Exercise: the density of InGaZnO4 (R3m) as a function of the biaxial strain in the (0001) plane

Using UPET and PET-OMAD-S, we search for the biaxial strain in the (0001) plane at which InGaZnO4 (R3m) reaches a density of 6.329 g/cm³ within 0.010 g/cm³. Calculations are available only at the following settings: -2, -1, 0, +1 and +2 %.

To start, we try 0 %, which gives 6.366 g/cm³.

So far the result is too high. We know that stretching a crystal usually lowers its density. Following that, the next run uses +2 % and yields 6.240 g/cm³.

From a linear estimate based on the last two results, the target lies near +0.6 %. At +1 %, the closest setting, the result is 6.302 g/cm³.

Between the neighbouring settings 0 % and +1 % lies the target, 6.329 g/cm³, but neither result is within the tolerance. The search therefore ends without a match. The closest is +1 %, giving 6.302 g/cm³. Interpolating in a straight line gives about +0.6 %.